For 9 sheets that contain tungsten, the minimum direct gap is not yet known. The crystal that reaches 0.927 eV, within 0.040 eV, is located by calculating the candidates successively with rev-vdW-DF2 in VASP 6.6.1. The table below gives, for each candidate, the mean nearest-neighbour distance obtained in earlier calculations.

<table>
<tr><th>candidate</th><th>form</th><th>mean nearest-neighbour distance (Å)</th></tr>
<tr><td>WMoS4</td><td>2 layers</td><td>2.410</td></tr>
<tr><td>WMoTe3S</td><td>single layer</td><td>2.573</td></tr>
<tr><td>W3TeSe2S3</td><td>2 layers</td><td>2.485</td></tr>
<tr><td>W2SnSe2S4</td><td>single layer</td><td>2.470</td></tr>
<tr><td>W2TeSe3</td><td>single layer</td><td>2.574</td></tr>
<tr><td>W2Se3S</td><td>2 layers</td><td>2.478</td></tr>
<tr><td>WMoO6</td><td>single layer</td><td>1.787</td></tr>
<tr><td>W2MoSe2S4</td><td>single layer</td><td>2.437</td></tr>
<tr><td>WTeSe</td><td>parallel, Se over W</td><td>2.615</td></tr>
</table>

Among sheets that contain tungsten, a larger mean nearest-neighbour distance has generally gone together with a smaller minimum direct gap in earlier results, and the search makes use of this.

1. The first candidate is WMoS4, for which the minimum direct gap comes out as 1.651 eV.
2. As the result exceeds the target, the next candidate should have a larger mean nearest-neighbour distance. WTeSe, with 2.615 Å, gives 0.904 eV.

This crystal is the one sought, and the search concludes after two runs.